Here the question was which of 10 crystals of space group Cm reaches a minimum optical phonon frequency of 50.0 cm⁻¹, to within 4.0 cm⁻¹. The candidates were done one after another with PET-OMAD-S in UPET 0.3.1. The table below lists the bulk modulus for each candidate, as known from earlier calculations.

```
candidate    bulk modulus (GPa)
TaNbSi2Ge2               154.02
Sc2Al3Ga2N7              215.56
ZrNbV4                   143.99
ZnCdHgTe3                 42.88
AlGa2BN4                 210.63
Zr2Hf3C2N3               236.70
PtW2Si3                  224.97
Si2Ge2PbC                 75.02
Hf2Ti3VN6                253.86
TaNbSb2                  139.97
```

A helpful pattern from earlier work on crystals of space group Cm is that those with a higher bulk modulus mostly have a higher minimum optical phonon frequency. We can use that to decide which candidate to try.

For the first run I took TaNbSb2, and the result is 75.8 cm⁻¹. The result is above the target. I therefore moved to a crystal with a lower bulk modulus, namely Si2Ge2PbC (75.02 GPa), which gives 47.4 cm⁻¹. That is close enough to 50.0 cm⁻¹, so the search stops with this crystal.